Finding which of the 11 crystals that contain beryllium has an electronic permittivity of 1.577, within 0.300, meant calculating the candidates one after the other, which I did with PBE in Quantum ESPRESSO 7.5. The table below lists the band gap of each candidate, taken from earlier calculations.

<table>
<tr><th>candidate</th><th>band gap (eV)</th></tr>
<tr><td>Be2SeS (P-4m2)</td><td>2.512</td></tr>
<tr><td>BeS (wurtzite)</td><td>3.712</td></tr>
<tr><td>LiBeP (P4/nmm)</td><td>1.156</td></tr>
<tr><td>BeO (zinc blende)</td><td>6.921</td></tr>
<tr><td>ZnBeSe2 (P3m1)</td><td>2.121</td></tr>
<tr><td>CaBe2CS (P3m1)</td><td>1.235</td></tr>
<tr><td>BeS (zinc blende)</td><td>3.149</td></tr>
<tr><td>LiBeSb (P6_3/mmc)</td><td>0.961</td></tr>
<tr><td>BeF2 (P3_121)</td><td>8.224</td></tr>
<tr><td>BeO (wurtzite)</td><td>7.469</td></tr>
<tr><td>NaBeAs (half-Heusler)</td><td>1.615</td></tr>
</table>

Earlier results for crystals that contain beryllium show that those with a larger band gap mostly have a lower electronic permittivity, and I used this to guide the choice.

My first choice was Be2SeS, and its electronic permittivity turned out to be 5.646. This was too high, which called for a larger band gap. I chose BeO (zinc blende) at 6.921 eV, and the result was 3.111. Being too high, the result pointed to a crystal with a larger band gap. That was BeF2, at 8.224 eV, with a result of 1.774. That makes this crystal the one being looked for, and the search stops here.